Films that contain gallium screened for a given ionisation energy

We searched 12 films that contain gallium for one with an ionisation energy of 5.007 eV, within 0.070 eV, calculating the ionisation energy of each candidate in turn with PBE in SIESTA 5.4.2. Before these calculations, the structures were relaxed with PBEsol. We started from the band gap of the candidates, which earlier calculations had already provided, as given below.

| candidate | crystal structure | film | band gap (eV) |
|---|---|---|---|
| GaAlAs2(11-20) | R3m | 16.0 Å | 0.977 |
| GaIn4Sb3As2(11-20) | R3m | 4.4 Å | 1.329 |
| GaInAs2(010) | Cm | 8.3 Å | 1.138 |
| Ga3SbAsP(11-20) | P3m1 | 6.1 Å | 0.235 |
| Ga3SbAs2(100) | Imm2 | 6.2 Å | 0.153 |
| Ga3Sb2As(11-20) | P3m1 | 8.5 Å | 0.792 |
| Sc3Ga2N5(110) | I4/mmm | 4.4 Å | 0.556 |
| Al3Ga2As4P(100) | I-4m2 | 8.0 Å | 1.077 |
| AlGaAsP(010) | Pmc2_1 | 6.8 Å | 1.214 |
| GaInS3(11-20) | R3c | 9.5 Å | 1.059 |
| GaPO4(100) | I-4 | 7.4 Å | 3.228 |
| GaIn2P3(100) | I-4m2 | 8.1 Å | 1.213 |

We used a trend seen in earlier results for films that contain gallium: a larger band gap mostly went with a higher ionisation energy.

1. We started with GaInAs2(010), which gave 4.874 eV.
2. The result was below the target, and we moved to a larger band gap with AlGaAsP(010) (1.214 eV), which gave 5.018 eV.

That result matched 5.007 eV within the tolerance, so the search stopped after two runs.